At which thickness of a film with (11-20) faces does SrAlGe (P-6m2) have a mean nearest-neighbour distance of 2.7624 Å, within 0.0020 Å? The calculations below, done with r2SCAN in the unnamed code, answer this. Settings other than 6.4, 8.6, 10.7 and 12.9 Å cannot be run.

The first run, at 12.9 Å, gives 2.7816 Å. With the first run at the limit of the range giving a value that was too high, every remaining setting lies on one side of it. Next in line was 8.6 Å, which gave 2.7612 Å. This lies within the tolerance of the target, which ends the search.